Which biaxial strain in the (0001) plane gives ZnCdSeS (P3m1) a density of 4.899 g/cm³? The tolerance is 0.010 g/cm³. Runs with Stillinger-Weber in LAMMPS settle this. Each run must use one of the settings -1, 0, +1 and +2 %.

At -1 % the result is 5.104 g/cm³. The result up to now is too high. The relevant fact is that stretching a crystal usually lowers its density. This points toward +1 %. At +1 % the value is 4.965 g/cm³.

Drawing a straight line through the last two results gives about +1.9 %. The closest setting available is +2 %. It yields 4.899 g/cm³. This lies within the tolerance, and the search ends.